## The biaxial strain in the (100) plane required for a chosen volume per atom in TiTa (P4/nmm)

In this exercise, the biaxial strain in the (100) plane is varied until the volume per atom of TiTa (P4/nmm) equals 16.97 Å³ within 0.03 Å³. The values are calculated with PBEsol using GPAW. Calculations are available only at the following settings: -3, -1.5, 0, +1.5 and +3 %.

A first calculation at 0 % gives a value of 17.15 Å³. We know from physics that stretching a crystal usually gives it more volume. With the present value too high, the appropriate next setting is -3 %, and the calculation there gives 16.85 Å³. A linear estimate from the last two results places the target near -1.8 %. We therefore run at -1.5 %, the nearest setting available, and obtain 16.96 Å³. This value is close enough to 16.97 Å³, and the search is complete after three runs.